**On the biaxial strain in the (001) plane required for a chosen mean nearest-neighbour distance in Ge3SnO8 (Pmmm)**

We determine the biaxial strain in the (001) plane at which the mean nearest-neighbour distance of Ge3SnO8 (Pmmm) reaches 1.91 Å to within 0.01 Å, using PBE calculations in Quantum ESPRESSO 7.5. The settings considered here are limited to -3, -1.5, 0, +1.5 and +3 %.

A first run is performed at 0 % and gives 1.93 Å.

The present value is too high. Because stretching a crystal usually moves its atoms apart, the appropriate next setting is -1.5 %, and this yields 1.91 Å.

The search is complete: -1.5 % gives 1.91 Å, meeting the target after two runs.